Formation energy across crystals of four elements

Which of 13 crystals of four elements has a formation energy of -3.41 eV/atom, within 0.09 eV/atom? Candidates are calculated one at a time with PBEsol in SIESTA. Known volumes per atom of the candidates, taken from earlier calculations:

| candidate | structure | volume per atom (Å³) |
|---|---|---|
| SiGeSnO6 | P2 | 17.3 |
| Cu3Pt3SnSb | Pmm2 | 15.4 |
| PdPtTe2Se2 | Pm | 21.9 |
| Li2CdGeTe4 | I-42m | 30.9 |
| Sr2TaBiO6 | P4/mmm | 15.2 |
| Zr2TiNbN2 | Amm2 | 14.3 |
| La2MgSiO6 | R-3 | 11.0 |
| Li16Sb2N8O | R-3 | 10.0 |
| ScAlBi2O6 | R-3 | 12.1 |
| Zn2Sn2Te3Se | Cm | 26.9 |
| MgV2CdO7 | C2 | 13.1 |
| MgZnCd2O4 | P3m1 | 14.1 |
| NaCrWS4 | P2/m | 19.2 |

Among crystals of four elements, a larger volume per atom has mostly gone with a higher formation energy in earlier results, so the choice is made with that in mind.

1. First candidate: Cu3Pt3SnSb, with a formation energy of -0.11 eV/atom.
2. The result lies above the target, so the search moves to a smaller volume per atom. La2MgSiO6, at 11.0 Å³, gives -3.35 eV/atom.

Close enough to -3.41 eV/atom. This crystal is the one, found after two runs.